Which of 9 crystals that contain strontium has an effective hole mass of 0.54 mₑ, within 0.08 mₑ? The effective hole mass is calculated with r2SCAN in the unnamed code, one candidate at a time. All structures used here come from an earlier relaxation with PBEsol. Earlier calculations give the following values of minimum direct gap for the candidates.

<table>
<tr><th>candidate</th><th>structure</th><th>minimum direct gap (eV)</th></tr>
<tr><td>SrAgAs</td><td>P4_2/mmc</td><td>1.0</td></tr>
<tr><td>SrSc2HfO6</td><td>R32</td><td>3.5</td></tr>
<tr><td>SrSc2ZrO6</td><td>Pmc2_1</td><td>4.3</td></tr>
<tr><td>SrSc2SnO6</td><td>R32</td><td>2.0</td></tr>
<tr><td>SrCaPt3O8</td><td>R3m</td><td>1.3</td></tr>
<tr><td>SrZnTeO</td><td>Cmcm</td><td>0.9</td></tr>
<tr><td>SrCa2F6</td><td>P-3m1</td><td>8.0</td></tr>
<tr><td>SrSc2ZrO6</td><td>R32</td><td>3.7</td></tr>
<tr><td>SrCaZr2O6</td><td>I-42m</td><td>4.4</td></tr>
</table>

The choice is guided by a trend seen earlier for crystals that contain strontium. Those with a larger minimum direct gap mostly show a larger effective hole mass.

First calculated: SrCaPt3O8, giving 2.58 mₑ. Too high, so a smaller minimum direct gap is wanted next. SrZnTeO, with 0.9 eV, gives 0.38 mₑ. Too low, so a larger minimum direct gap is wanted next. SrAgAs, with 1.0 eV, gives 0.59 mₑ. Since this lies within the tolerance, the search ends with this crystal.